### Biaxial strain in the (0001) plane needed for a chosen mean nearest-neighbour distance in Si7Ge2Sn (R3m)

This search uses PBE in VASP to find out at which biaxial strain in the (0001) plane the mean nearest-neighbour distance of Si7Ge2Sn (R3m) comes to 2.3988 Å, within 0.0008 Å. Runs can be done only at 0, +0.75, +1.5 and +2.25 %, and at no other settings.

The search opens with a run at 0 %. The result is 2.3973 Å.

So far the result is too low, and stretching a crystal usually moves its atoms apart. That points to +1.5 %, and the run there gives 2.4045 Å.

The target lies between the results at 0 % and +1.5 %, so the next run is at +0.75 %, between the two. It gives 2.4015 Å.

None of the available settings works. Results for 0 % and +0.75 % lie on either side of 2.3988 Å, and there is no setting in between. Of the two, 0 % is closer at 2.3973 Å, and a straight-line estimate reaches 2.3988 Å at about +0.27 %.